At which biaxial strain in the (0001) plane does the minimum direct gap of Sc3In2N5 (R-3m) come to 1.902 eV, within 0.010 eV? We find out with PBE in the unnamed code. We can run the calculation only at -1.5, -0.75, 0, +0.75 and +1.5 %.

We start at +1.5 %. The result is 1.976 eV. The first run used a setting at one end of the range and gave a value that is too high. Only settings on one side remain. The next run therefore uses +0.75 %, which gives 1.924 eV. One step more in the same direction: -0.75 %. The result is 1.809 eV. The target falls between the runs at -0.75 % and +0.75 %. We test 0 % in between. The result is 1.868 eV. The search ends without a match. Results for 0 % and +0.75 % bracket the target of 1.902 eV, but both miss the tolerance. We report +0.75 % as the closest, at 1.924 eV. Linear interpolation puts the target near +0.46 %.